Picking out one of the crystals that contain silicon by its shear modulus

Which of these 12 crystals that contain silicon has a shear modulus of 81.8 GPa, within 3.0 GPa? We find out by calculating shear modulus for one candidate after another with PET-OMAD-S in UPET.

The table below collects the volume per atom of the candidates, as found in earlier calculations.

```
candidate            volume per atom (Å³)
Si7GeSn4 (Pm)                        24.5
SiGe2Sn2Pb3 (Fmm2)                   31.8
SiGe4Sn (P3m1)                       24.1
Si3Ge5Sn2 (Cm)                       23.9
ZrSi5Ge5C (Cm)                       20.1
Nb3VSiC3 (P3m1)                      11.7
Zr2Si2SeS (P4mm)                     17.3
HfSiO (P4/nmm)                       12.8
HfTaSi4 (Amm2)                       15.2
HfSi (Cmcm)                          16.7
GaCu6Si (Pmm2)                       11.8
Sc2Ta2Al3GaSi4 (C2)                  16.0
```

For crystals that contain silicon, a larger volume per atom has mostly gone with a lower shear modulus in earlier results, so that's a useful guide here.

First up is SiGe4Sn: 32.2 GPa. Too low. Next is HfTaSi4, whose volume per atom is smaller at 15.2 Å³, and it gives 82.0 GPa. This one meets the target of 81.8 GPa within the tolerance, which makes it the crystal we were after.